# Matching a target band gap within crystals that contain tin

From 13 crystals that contain tin, find one with a band gap of 2.69 eV, to within 0.10 eV. Candidates are calculated singly with revTPSS in VASP 6.6.1. The crystal structures were relaxed beforehand with another method, PBE.

For all candidates, the mean atomic mass is given below:

```
candidate          mean atomic mass (u)
SiSn (NiAs type)                   73.4
Sn2Bi2O7 (Fd-3m)                   69.8
Ni3Cu3Sn2 (Pm)                     75.5
SnS (Pnma)                         75.4
Cr3Fe3Sn2 (P-6m2)                  70.1
Si4GeSn2CO16 (C2)                  28.8
Mg2GeSnO6 (R3)                     33.6
Ge3Sn4Pb3 (Imm2)                  131.4
CaSnSe2 (R-3m)                     79.2
Mo6SnAs (Pm-3)                     96.2
Al2Ni7Sn2 (P-6m2)                  63.8
GeSnPb2Cl8 (Pm)                    74.1
Ca2TiSnO6 (Pmm2)                   34.3
```

Among crystals that contain tin, a higher mean atomic mass has mostly gone with a smaller band gap in earlier results, so the search uses this as a guide. The search begins with SiSn, which gives 0.00 eV. That is too low, so a crystal with a lower mean atomic mass comes next: Si4GeSn2CO16, with a mean atomic mass of 28.8 u. It gives 3.35 eV. By a linear estimate from the last two results, the target lies at a mean atomic mass near 37.6 u. Closest among the rest is Ca2TiSnO6, at 34.3 u, which gives 2.78 eV. This is the crystal that was looked for, so the search ends here.